Which of 12 crystals that contain germanium has an effective electron mass of 0.647 mₑ, to within 0.020 mₑ, is determined by calculating one candidate after another with PBE in CP2K. Prior to these calculations, all structures had been relaxed with PBEsol. The candidates are listed below together with their minimum direct gap, taken from earlier calculations.

| candidate | structure | minimum direct gap (eV) |
|---|---|---|
| TiGe2SnO6 | P4/mmm | 1.966 |
| CaGeSe3 | R3c | 0.985 |
| ZrSi4GeN8 | Pm | 2.676 |
| Si2GeSnO8 | Imm2 | 2.423 |
| BaGeP2O8 | C2/m | 4.430 |
| Ge3SnO8 | Immm | 1.188 |
| Si2Ge3SnN8 | Pm | 2.424 |
| CdGeP2 | I-42d | 0.896 |
| SiGeO4 | Pc | 4.328 |
| SiGe3O8 | Immm | 2.256 |
| HfGeO4 | P2/c | 3.601 |
| SiGe2SnO8 | Immm | 1.815 |

Candidates were chosen with reference to earlier results for crystals that contain germanium, which show that a larger minimum direct gap mostly goes with a larger effective electron mass.

A first calculation is performed for TiGe2SnO6 and yields an effective electron mass of 0.282 mₑ. Since the value is too low, the search moves to a larger minimum direct gap. For SiGeO4, with 4.328 eV, 0.624 mₑ is obtained. A crystal with a larger minimum direct gap is required because the result lies below the target. BaGeP2O8, with a minimum direct gap of 4.430 eV, is calculated next and gives 0.649 mₑ. As this value lies within the tolerance of the target, the search among the crystals was concluded with this candidate.